A target mean nearest-neighbour distance for Si3Ge5 (P3m1) and the strain along [0001] under uniaxial stress that yields it

This search concerns Si3Ge5 (P3m1). We want its mean nearest-neighbour distance to come to 2.387 Å, within 0.001 Å, by choosing the strain along [0001] under uniaxial stress. Each setting is calculated with PBEsol in GPAW 26.7.0. Settings in between cannot be run. The allowed settings are -3.6, -2.4, -1.2 and 0 %.

We start at 0 %. The result is 2.406 Å. Our value is too high. It is known that stretching a crystal usually moves its atoms apart. This points to -1.2 % as the next setting. With -1.2 %, the value is 2.396 Å.

A straight line through the last two runs reaches the target at about -2.3 %. The nearest available setting is -2.4 %. It gives 2.387 Å. This result matches 2.387 Å within the tolerance. So the search is complete.